Question: what biaxial strain in the (110) plane gives KTi2PC (P4mm) a mean nearest-neighbour distance of 2.3012 Å, within 0.0010 Å? The runs below use PBEsol as implemented in the unnamed code. I can run calculations only at the following settings: -2.25, -1.5, -0.75 and 0 %.

Starting at 0 %, I get 2.3091 Å.

My current result is too high, and stretching a crystal usually moves its atoms apart. I therefore chose -0.75 % and obtained 2.3012 Å.

The value is close enough to 2.3012 Å, so I end the search after two runs.